Task: find which of 14 crystals that contain tantalum has a formation energy of -1.09 eV/atom, within 0.10 eV/atom. Formation energy calculated one candidate at a time with r2SCAN in GPAW 26.7.0.

Table of candidates with mean atomic mass, known in advance:

| candidate | mean atomic mass (u) |
|---|---|
| TaMo2N3 (R32) | 69.1 |
| TaRu (Imma) | 141.0 |
| TaNb2Ru2W (P4mm) | 125.5 |
| TaW2MoN4 (Amm2) | 87.6 |
| TiTaNb2O8 (Pm) | 45.2 |
| Ta3Nb4W (Pmmm) | 137.3 |
| Ta3Sb (Pm-3n) | 166.2 |
| Sr2TaFeO6 (P4/mmm) | 50.8 |
| Ta3Cu (Cu3Au type) | 151.6 |
| HfTaNbC3 (Imm2) | 81.4 |
| TaNbVN3 (Amm2) | 61.1 |
| ZrTaSi2 (Pmmm) | 82.1 |
| TaInS2 (P6_3/mmc) | 90.0 |
| TaNb2W3C5 (Cm) | 88.9 |

For crystals that contain tantalum, earlier results give a trend: where the mean atomic mass is higher, the formation energy is mostly higher. The choice of candidates follows this.

The first candidate, Sr2TaFeO6, gives -2.89 eV/atom.

This is too low, so the next candidate has a higher mean atomic mass: TaNb2Ru2W, with 125.5 u. It gives -0.25 eV/atom.

Estimate by straight line: mean atomic mass ≈ 101.7 u. Next TaInS2 (90.0 u): -1.03 eV/atom.

TaInS2: -1.03 eV/atom. Meets -1.09 eV/atom. Done after three runs.